The question is this. At which pressure does the lattice parameter b of TiV3O8 (P2/m) reach 2.87 Å, within 0.01 Å? We answer it with calculations using r2SCAN in VASP. Only a fixed set of settings can be run: 0, 5, 10 and 15 GPa.

A first calculation at 5 GPa gives 2.85 Å.

Here the result is too low. Since pressure usually shortens the lattice parameters, we can tell where to look rather than guess. The next run uses 0 GPa, and it yields 2.87 Å. The result lies within the tolerance, so no further runs are needed.